Using VASP with PBE+rVV10L, we change the thickness of a film with (111) faces for Fe (bcc) until its net spin moment per atom lies within 0.02 μB of 2.40 μB. Relaxation of the structures had been done earlier, with PBEsol. No setting other than 4, 5.6, 7.2 and 8.9 Å can be run.

The first run, at 5.6 Å, gives 2.50 μB. The result is above the target, and the direction to move is not yet known. A run at 8.9 Å gives 2.34 μB. The target lies between the results at 5.6 Å and 8.9 Å, so the next run is at 7.2 Å: 2.41 μB. The result is close enough to 2.40 μB, and the search ends here.